Searching over the biaxial strain in the (001) plane for a wanted density of TiTa2VC4 (P2/m)

We look for the biaxial strain in the (001) plane at which TiTa2VC4 (P2/m) has a density of 10.05 g/cm³. A result within 0.02 g/cm³ of this counts as a match. All runs use MACE-MPA-0 in MACE. The settings available to us are limited to 0, +1, +2 and +3 %, so the search has to stay within these values.

As a starting point we choose +2 %, and the calculation gives 9.91 g/cm³. The value so far is too low. We know that stretching a crystal usually lowers its density, so the next setting should lie on the side this points to. We try 0 %, which gives 10.17 g/cm³. A linear estimate from the last two runs puts the target at about +0.9 %. The nearest setting we can use is +1 %, which gives 10.04 g/cm³. Because this is within the tolerance, the search is finished after three runs.